**Screening point defects in crystals that contain selenium for a target change in volume per atom**

Which crystal should we pick? The candidates are 16 point defects in crystals that contain selenium. The goal is a change in volume per atom of −1.728 %, within 0.300 %. We compute the change in volume per atom of each candidate separately, with PBE in GPAW.

From earlier calculations, we have the following values of distance to the site's neighbours.

| candidate | crystal structure | defect | mean distance to neighbours (Å) |
|---|---|---|---|
| Sn2SeS3 | Ima2 | Te-doped, cell of 24 atoms | 2.90 |
| Zn5SeS4 | R3m | Ga-doped, cell of 30 atoms | 2.53 |
| SnSe | rock salt | Ag-doped, cell of 32 atoms | 2.96 |
| GaCuSe2 | I-42d | Ag-doped, cell of 32 atoms | 2.61 |
| Cd3SeS2 | P3m1 | Al-doped, cell of 36 atoms | 2.44 |
| Zn5Te3Se2 | R3m | Al-doped, cell of 30 atoms | 2.68 |
| ZnIn2Se4 | I-42m | 25% Si | 2.33 |
| Li2Se | antifluorite | As-doped, cell of 48 atoms | 2.62 |
| ZnHg2Te2Se | I-4m2 | 25% P | 2.44 |
| GaCuSeS | I2_12_12_1 | Hg-doped, cell of 32 atoms | 2.60 |
| Ga2CdSe4 | C2 | 10% Si, +1.5% biaxial strain in the (110) plane | 2.38 |
| Zn4Te2SeS | Amm2 | 25% Cu | 2.48 |
| Zn3Hg3TeSe5 | P3m1 | 20% Bi | 2.93 |
| SiGeSe2S2 | C2 | Br-doped, cell of 36 atoms | 2.63 |
| ZnCd5Se5S | Pm | 20% Al | 2.50 |
| Hf2Si2SeS | P4mm | Te-doped, cell of 24 atoms | 2.94 |

For point defects in crystals that contain selenium, past results show a trend. When the distance to the site's neighbours is larger, the change in volume per atom is mostly larger as well. We let this guide the search. The first candidate is Ga-doped Zn5SeS4. Its change in volume per atom comes out at 1.709 %. Since the value exceeds the target, the next candidate should have a smaller distance to the site's neighbours. This is Ga2CdSe4 with 10% Si, at 2.38 Å, which yields 0.332 %. Above the target, so the next candidate should have a smaller distance to the site's neighbours. ZnIn2Se4 with 25% Si, at 2.33 Å, gives −1.896 %. This crystal meets the target, −1.728 %, and we stop after three runs.